The biaxial strain in the (010) plane is varied until the calculated density of Zn3HgSe2S2 (Amm2) comes within 0.01 g/cm³ of 5.66 g/cm³. All runs use Stillinger-Weber in LAMMPS 22 Jul 2025. The setting can take only the values -1, 0, +1 and +2 %, and no others are available for calculation.

The search begins at −1 %, where the result is 5.73 g/cm³.

At this stage the result was too high. It is known that stretching a crystal usually lowers its density. Accordingly, the search moved to 0 %, where the calculated value was 5.66 g/cm³. This satisfies the tolerance. In total the search comprised two runs.